Which of 11 films that contain sulfur has an ionisation energy of 6.62 eV, within 0.10 eV? The ionisation energy is calculated with r2SCAN in GPAW, one candidate at a time.

From earlier calculations, the candidates have the following mean nearest-neighbour distances:

| candidate | crystal structure | film | mean nearest-neighbour distance (Å) |
|---|---|---|---|
| ZnGa2S4(101) | I-42m | 18.6 Å | 2.27 |
| Na2S(111) | antifluorite | 11.3 Å | 2.81 |
| Ga2SeS(100) | Pmn2_1 | 9.3 Å | 2.32 |
| BeS(10-10) | wurtzite | 8.9 Å | 2.04 |
| Ga2GeS(110) | I-42d | 7.9 Å | 2.40 |
| ZnCdSeS(010) | Pmc2_1 | 7.0 Å | 2.40 |
| TlBS3(010) | P2_1/c | 11.8 Å | 2.16 |
| K2S(111) | antifluorite | 12.9 Å | 3.20 |
| Rb2S(111) | antifluorite | 4.5 Å | 3.37 |
| MgS(001) | rock salt | 10.4 Å | 2.56 |
| GaCuS2(110) | I-42d | 5.6 Å | 2.24 |

Within films that contain sulfur, earlier results indicate that the ionisation energy is mostly lower where the mean nearest-neighbour distance is larger. This guides which candidate comes next. Candidate one is MgS(001), at 5.81 eV. Since the result lies below the target, ZnGa2S4(101) comes next, with a smaller mean nearest-neighbour distance of 2.27 Å. Its value is 6.59 eV. This crystal fits the target, and no further candidates are needed.